The biaxial strain in its plane at which PbBr2 (single layer) reaches a given mean nearest-neighbour distance

At what biaxial strain in its plane does the mean nearest-neighbour distance of PbBr2 (single layer) come to 3.0993 Å, within 0.0020 Å? This is answered by calculations with PET-OMat-S, carried out in UPET. Calculations exist at 0, +1.2, +2.4 and +4.8 %. Settings in between were not run.

The search starts at +1.2 %, where the result is 3.0901 Å. So far the value is too low. It is known that stretching a crystal usually moves its atoms apart. This points to +2.4 % as the next setting, and the run there gives 3.0992 Å. This meets the target of 3.0993 Å within the tolerance. The search took two runs in total.